Lattice parameter c of Cu2Ge (P4/nmm) as a function of share of Ge replaced by Si

The aim is to find the share of Ge replaced by Si at which Cu2Ge (P4/nmm) has a lattice parameter c of 5.8649 Å, within 0.0060 Å. Method: r2SCAN in GPAW 26.7.0. The search is limited to 0, 25, 50, 75 and 100 %, as runs at other settings are not possible.

The search starts at 25 %, with a result of 5.9195 Å. That is too high, and one run does not show which way to go. A second run at 50 % gives 5.8910 Å. By a straight line through the last two points, the target lies at about 73 %. 75 % is the nearest setting and gives 5.8638 Å. This meets the target of 5.8649 Å within the tolerance, and the search ends after three runs.